### A search among crystals that contain zinc for a chosen formation energy

My question here is which of 14 crystals that contain zinc reaches a formation energy of -2.2652 eV/atom, with a tolerance of 0.0700 eV/atom. I answered it by calculating candidates one after another with r2SCAN in the unnamed code. The table below gives the mean nearest-neighbour distance for each candidate, as obtained in earlier calculations.

```
candidate            mean nearest-neighbour distance (Å)
Mg2Zn2HgSe5 (I-4m2)                               2.5193
ZnHgSeS (P3m1)                                    2.4596
MgZnS2 (P3m1)                                     2.3646
MgZnCd2Te4 (Amm2)                                 2.7350
ZnCdO2 (R-3m)                                     2.2058
MgZnO2 (C2/c)                                     2.1084
MgZn4O5 (I-4m2)                                   1.9695
Zn5CdSe2S4 (P3m1)                                 2.3626
NaZnP (P4/nmm)                                    2.6468
SrZnSi (P6_3/mmc)                                 2.7603
Mg2ZnCdSe4 (P3m1)                                 2.5406
MgZnAl2Ga2O8 (Imm2)                               1.9329
Zn3Ag3Sn2 (Pmm2)                                  2.7944
Zn2Cd2HgS5 (R3m)                                  2.4299
```

To choose among the candidates, I rely on a trend seen in earlier results for crystals that contain zinc: where the mean nearest-neighbour distance is larger, the formation energy is mostly higher as well.

For Mg2ZnCdSe4, the first candidate, I obtain -1.1192 eV/atom. This is too high, so I turned to a crystal with a smaller mean nearest-neighbour distance: MgZnO2, whose mean nearest-neighbour distance is 2.1084 Å. It gives -2.2552 eV/atom. That matches the target of -2.2652 eV/atom, and the search among the crystals is complete.